**Screening sheets that contain selenium for a target electron affinity**

This example shows how to search 11 sheets that contain selenium for an electron affinity of 4.87 eV, to within 0.06 eV, by calculating the electron affinity of one candidate at a time with PBE in VASP. These calculations start from crystal structures that had been relaxed with another method, namely PBEsol.

From earlier calculations we already know the band gap of each candidate:

```
candidate      band gap (eV)
Sn3Se2S4                1.03
NbSeSBr2                1.46
Bi2Sb2Te2SeS3           1.09
PtSnSe4                 0.84
ZrHfSe3S                0.42
W3Se2S4                 1.87
GeSnSb4Te4Se4           0.19
Bi4Sb2Se9               0.68
PtSnSe3S                0.81
ZrHfSeS3                0.81
Hf4SeS7                 1.01
```

In earlier results for sheets that contain selenium, the band gap and the electron affinity mostly move in opposite directions, with a larger band gap going with a smaller electron affinity. This tells us which candidate to pick.

1. The search starts with ZrHfSe3S, for which we obtain 5.17 eV.
2. We are above the target, so we go to Bi4Sb2Se9, whose band gap is larger at 0.68 eV. This gives 4.91 eV.

The result is near enough to 4.87 eV, and this crystal is the one we wanted.